TiNi2Sn (Heusler): vary pressure until the volume per atom is 12.793 Å³ (tolerance 0.020 Å³). Calculated with LDA using CP2K 2026.2. Runs are available only at 0, 2, 4, 6 and 8 GPa.

First run at 0 GPa gives 13.291 Å³. The result is too high, and pressure lowers the volume per atom. That points to 2 GPa, which was run next and gives 13.157 Å³. From a linear fit to the last two runs, target near 7.4 GPa. Closest setting 8 GPa gives 12.796 Å³. That meets the tolerance. No further runs needed.